**Locating the biaxial strain in the (001) plane at which FeNi (P4/mmm) reaches a target in-plane stress**

We search for the biaxial strain in the (001) plane at which the in-plane stress of FeNi (P4/mmm) reaches -2.9 GPa within 0.3 GPa, using PBE calculations in GPAW 26.7.0. The available settings are limited to -1, -0.5, +0.5 and +1 %.

We start at +0.5 % and obtain 1.2 GPa.

We know that more stretching needs more tensile stress. As the present value is too high, the search continues with -1 % and obtains -2.8 GPa. This satisfies the tolerance, and the search concludes.